In this exercise, the effective electron mass of 13 crystals that contain strontium is calculated one candidate at a time, using PBEsol in the unnamed code, until one comes within 0.020 mₑ of 0.647 mₑ. For each candidate the minimum direct gap is known from earlier work, and the values are shown below.

| candidate | structure | minimum direct gap (eV) |
|---|---|---|
| Sr2ZrPbO6 | Amm2 | 1.344 |
| Sr2ZrSnO6 | Amm2 | 2.982 |
| SrGeF6 | Fm-3m | 6.280 |
| SrZnO2 | Cmcm | 2.118 |
| SrSc2ZrO6 | R32 | 3.135 |
| Sr2ScBiO6 | R-3 | 2.211 |
| SrCaSn2O6 | P4/mmm | 2.474 |
| SrMgO2 | P4/mmm | 1.962 |
| Sr2ScNbO6 | Fm-3m | 2.772 |
| SrTiO3 | P4mm | 2.273 |
| Sr2LaTaO6 | Pmm2 | 2.644 |
| SrSc2SnO6 | R32 | 1.420 |
| BaSrZr2O6 | R3m | 3.300 |

In earlier results for crystals that contain strontium, crystals with a larger minimum direct gap have usually had a larger effective electron mass. The search makes use of this trend.

First, Sr2ScNbO6 is calculated, giving an effective electron mass of 0.571 mₑ. This is too low, so the next candidate should have a larger minimum direct gap: BaSrZr2O6, with 3.300 eV. It gives 0.578 mₑ. Too low. A larger minimum direct gap should help, so SrGeF6 is next, with a minimum direct gap of 6.280 eV. It gives 0.663 mₑ. This is the crystal we were looking for, so the search stops here.